# The share of Cd replaced by Mg at which ZnCd4Se2S3 (Imm2) reaches a target lattice parameter a

At which share of Cd replaced by Mg does ZnCd4Se2S3 (Imm2) have a lattice parameter a of 7.1701 Å, within 0.0100 Å? We answer this question with r2SCAN calculations in VASP 6.6.1. Only the settings 0, 37.5, 50, 87.5 and 100 % are open to us for calculations.

We start at 50 % and obtain 7.0554 Å. This is too low, and one run does not show which way to move, so we make a second run at 37.5 %. It gives 7.0804 Å. We are moving the right way but have not yet reached the target, so we continue to 0 % and obtain 7.1693 Å. The result falls within the tolerance, so no further run is needed.

Here are all the runs described above, listed from first to last:

| share replaced (%) | a (Å) |
|---|---|
| 50 | 7.0554 |
| 37.5 | 7.0804 |
| 0 | 7.1693 |